Ca3SnI8 (P3m1): adjusting biaxial strain in the (0001) plane to reach a required in-plane stress

Problem: determine the biaxial strain in the (0001) plane that gives Ca3SnI8 (P3m1) an in-plane stress of 0.14 GPa ± 0.03 GPa. Method: rev-vdW-DF2, as run in VASP. Runs can be carried out at -1, -0.5, +0.5 and +1 %, and at no other setting.

The first run, at -0.5 %, gives -0.17 GPa. Result so far: too low. Physical basis for the next step: more stretching needs more tensile stress. Next setting: +0.5 %, giving 0.16 GPa.

The target is reached within the tolerance after two runs, and the search ends here. By interpolation, 0.14 GPa itself corresponds to about +0.439 %.